Among 10 crystals of space group P-6m2 that contain phosphorus, I wanted to find one with a density of states near the Fermi level of 0.42 states/eV per atom, allowing 0.02 states/eV per atom. Rather than calculating all of them, I computed the density of states near the Fermi level with PBEsol in GPAW 26.7.0 for one candidate after another. For each candidate I already have the mean nearest-neighbour distance from previous calculations, which the following table lists.

```
candidate    mean nearest-neighbour distance (Å)
HfNbP2                                    2.5179
TaWMo2P4                                  2.3657
Cu3AsP                                    2.2544
Nb4P2O                                    2.2543
Ba2Hf2P3Br3                               2.7901
V4P2O                                     2.0918
Cu3SbP                                    2.2684
Ba2Hf2P3I3                                2.8821
Ca2Cu2AsP                                 2.5799
SnPF                                      2.5757
```

For crystals of space group P-6m2 that contain phosphorus, previous results indicate that the density of states near the Fermi level is mostly lower when the mean nearest-neighbour distance is larger. This tells me which candidate to take next.

I began with Cu3SbP, for which the density of states near the Fermi level comes out as 0.60 states/eV per atom.

As the value is too high, I went on to TaWMo2P4, whose mean nearest-neighbour distance of 2.3657 Å is larger. The calculation gives 0.81 states/eV per atom.

The result for TaWMo2P4 does not follow the rule of thumb and lies further from the target. The mean nearest-neighbour distance is therefore not the only factor, and I continue. Since the value exceeds the target, the next candidate should have a larger mean nearest-neighbour distance. I chose Ca2Cu2AsP (2.5799 Å) and obtained 0.15 states/eV per atom.

On a linear estimate, the target corresponds to a mean nearest-neighbour distance of about 2.4923 Å. Among the candidates not yet tried, HfNbP2 is closest with 2.5179 Å. Its result is 0.43 states/eV per atom.

That matches the target of 0.42 states/eV per atom, and the search among the crystals is complete.